Sought here is the strain along [010] under uniaxial stress at which TaNbCN (Pmm2) attains a transverse strain of -0.31 %, within 0.03 %, as calculated with PBE in VASP 6.6.1. Only the following settings are available for the runs: -2, -1, +1 and +2 %.

The first run, at +1 %, gives -0.15 %. Because a crystal that is stretched in one direction usually shrinks across it, a value that is too high calls for a move toward +2 %. The run there gives -0.30 %. Since the result falls within the tolerance of the target, the search ends.